Looking among 8 crystals of space group P3m1 for an effective electron mass of 0.207 mₑ within 0.010 mₑ. Effective electron mass is calculated for one candidate at a time, with PBE in GPAW.

Minimum direct gap for each candidate, from earlier calculations:

```
candidate,minimum direct gap (eV)
TiSi3C4,1.376
ZnCd2HgS4,0.656
AlB3P2N2,0.691
ScAlGaN3,2.100
Mg2ZnAsP,0.966
Al4Sb2AsP,0.345
Pb4Te3Se,1.005
Al5InP6,1.639
```

Earlier results for crystals of space group P3m1 show that those with a larger minimum direct gap mostly have a larger effective electron mass. This guides the choice. Start with Al5InP6. Its effective electron mass is 0.404 mₑ. To bring the result down, TiSi3C4 was tried, having a smaller minimum direct gap of 1.376 eV. It gives 0.989 mₑ. Against the rule of thumb, TiSi3C4 lies further from the target. Minimum direct gap is not the whole story. Continuing. To bring the result down, Al4Sb2AsP was tried, having a smaller minimum direct gap of 0.345 eV. It gives 0.205 mₑ. This crystal meets the target of 0.207 mₑ within tolerance. Search ends.